Which of 12 crystals that contain germanium has an elastic constant C13 of 52 GPa, to within 2 GPa? To answer this, the elastic constant C13 is calculated candidate by candidate with GFN1-xTB, using tblite 0.8.0.

The following table lists the mean nearest-neighbour distance of each candidate, as known from earlier calculations.

```
candidate           mean nearest-neighbour distance (Å)
Si3Ge3SnC (P3m1)                                   2.27
Si4GeSn (P3m1)                                     2.44
Si7Ge3 (R3m)                                       2.44
Si2Ge7Sn (R3m)                                     2.49
SiGe6Sn3 (R3m)                                     2.52
Si6GeSn (R3m)                                      2.44
GeSnC12 (R3m)                                      1.61
Ge5Sn7 (P3m1)                                      2.62
Si3Ge3SnC (R3m)                                    2.21
Si4Ge2PbC3 (I-4m2)                                 2.10
Si5Ge7 (P3)                                        2.46
SiGeSn2 (P-4m2)                                    2.62
```

Among crystals that contain germanium, a larger mean nearest-neighbour distance has in earlier results mostly gone together with a lower elastic constant C13. The search uses this to decide which candidate to try.

1. We begin with SiGe6Sn3, and the calculation gives 45 GPa.
2. This is too low, so the next candidate should have a smaller mean nearest-neighbour distance. We choose Si4GeSn, whose mean nearest-neighbour distance is 2.44 Å, and obtain 45 GPa.
3. Since the result lies below the target, we turn to a crystal with a smaller mean nearest-neighbour distance, namely Si3Ge3SnC (R3m) at 2.21 Å. It gives 73 GPa.
4. The result is above the target, so we continue with Si3Ge3SnC (P3m1), a candidate with a larger mean nearest-neighbour distance (2.27 Å), and obtain 52 GPa.

This crystal thus meets the target within the tolerance, which concludes the search after four runs.